For InAg5AsO6 (P312), the biaxial strain in the (0001) plane is varied until the calculated density equals 7.90 g/cm³ within 0.01 g/cm³. All runs use PBEsol in VASP. Calculations are available only at the settings 0, +0.5, +1 and +1.5 %.

At 0 %, the first calculation yields 8.00 g/cm³.

It is established that stretching a crystal usually lowers its density. Since the value so far is too high, the search moved to +0.5 %, where the calculation gave 7.95 g/cm³.

A straight line through the last two runs reaches the target at about +1.00 %. The nearest available setting is +1 %, which gives 7.90 g/cm³.

This meets the target of 7.90 g/cm³ within the tolerance, and the search concludes after three runs.